**Mg2SnO4 (Pbam) with the share of Mg replaced by Zn varied to match a required band gap**

We wanted to find the share of Mg replaced by Zn at which the band gap of Mg2SnO4 (Pbam) came to 1.145 eV, within 0.080 eV, and answered this with PBE calculations in SIESTA. Runs could be carried out only at 0, 25, 50, 75 and 100 %, so the search was restricted to these settings.

Starting at 25 %, we found 2.225 eV. As the first value was too high and its trend unknown, a second run was made at 75 %, which gave 1.283 eV. That step moved in the right direction but fell short, so we went on to 100 % and obtained 1.093 eV. The result was close enough to 1.145 eV, within the tolerance, and the search stopped here.